Finding the biaxial strain in the (001) plane that gives SrCl2 (fluorite) a chosen birefringence

The aim is to find the biaxial strain in the (001) plane at which SrCl2 (fluorite) has a birefringence of 0.0054, within 0.0005. The runs were made with r2SCAN+D3(BJ)-ATM in the unnamed code. Runs are possible at -2, -1, 0, +1 and +2 %, and not at any setting in between.

A first run is made at 0 %. It gives 0.0000.

The value is below the target, and a single run does not show which way to go. A second run at −1 % gives 0.0030.

The last two results, joined by a straight line, reach the target at about −1.8 %. A run at −2 %, the nearest setting, gives 0.0056.

The result lies within the tolerance, and the search stops here.

The table below lists every run described above, in the order in which it was made.

```
strain (%)  birefringence, extraordinary less ordinary index
0                                                     0.0000
−1                                                    0.0030
−2                                                    0.0056
```